The question here is which of 11 crystals of space group P4/mmm that contain carbon has a Fermi velocity of 7.6 ×10⁵ m/s, within 0.2 ×10⁵ m/s, with the Fermi velocity calculated for one candidate at a time at the r2SCAN level in VASP. All crystals were first relaxed at the PBEsol level, and these structures were then used throughout. The following table records the mean atomic mass, already known for every candidate.

\begin{tabular}{lr}
\hline
candidate & mean atomic mass (u) \\
\hline
TiNbCN & 42 \\
HfNbC2 & 74 \\
HfMoC2 & 75 \\
TiVCN & 31 \\
TaNbC2 & 74 \\
ZrTaC2 & 74 \\
NbVC2 & 42 \\
TiNbC2 & 41 \\
TaMoC2 & 75 \\
TiVC2 & 31 \\
ZrTaCN & 75 \\
\hline
\end{tabular}

Since earlier results for crystals of space group P4/mmm that contain carbon show that those with a higher mean atomic mass mostly have a higher Fermi velocity, the mean atomic mass of each candidate offered a guide to where its Fermi velocity would lie.

1. TaNbC2 is taken as the first candidate and yields 9.1 ×10⁵ m/s.
2. Because the last value is too high, TiNbCN is chosen next for its lower mean atomic mass of 42 u, yielding 7.5 ×10⁵ m/s.

As this result meets the target within the tolerance, this crystal is the one being looked for, and the search was complete after two runs.